**Search for a target formation energy among crystals that contain sodium**

We looked for a formation energy of -0.5158 eV/atom, within 0.1000 eV/atom, among 12 crystals that contain sodium. One candidate at a time was calculated with r2SCAN in VASP 6.6.1.

The mean nearest-neighbour distance of each candidate is known from earlier calculations and is listed below.

<table>
<tr><th>candidate</th><th>structure</th><th>mean nearest-neighbour distance (Å)</th></tr>
<tr><td>Cs2K3NaTeO2</td><td>P-4m2</td><td>2.72</td></tr>
<tr><td>NaInF2</td><td>R-3m</td><td>2.19</td></tr>
<tr><td>NaSbS2</td><td>C2/c</td><td>2.57</td></tr>
<tr><td>NaLaHf2O6</td><td>Fm-3m</td><td>2.21</td></tr>
<tr><td>Na5Cd2As3</td><td>I4/mmm</td><td>2.92</td></tr>
<tr><td>Na2La2Si3O10</td><td>I4/mmm</td><td>1.89</td></tr>
<tr><td>Na2CdSe2O6</td><td>R-3m</td><td>1.89</td></tr>
<tr><td>NaCu4Se3S</td><td>P3m1</td><td>2.40</td></tr>
<tr><td>NaScPBr</td><td>R3m</td><td>2.74</td></tr>
<tr><td>Na2MoO3</td><td>C2/m</td><td>2.08</td></tr>
<tr><td>NaLaHfNbO6</td><td>F-43m</td><td>2.17</td></tr>
<tr><td>Na2Bi2SO3</td><td>Imm2</td><td>2.33</td></tr>
</table>

Among crystals that contain sodium, a larger mean nearest-neighbour distance mostly goes with a higher formation energy, according to earlier results. We use this to guide the search.

For the first candidate, Na2La2Si3O10, the formation energy came out as -3.0005 eV/atom. With the result below the target, we turned to Cs2K3NaTeO2, whose mean nearest-neighbour distance of 2.72 Å is larger. It yielded -1.1427 eV/atom. Since the value was below the target, we chose a crystal with a larger mean nearest-neighbour distance. The choice was Na5Cd2As3, at 2.92 Å, which gave -0.4718 eV/atom. It is therefore the crystal that was looked for. The search required three runs.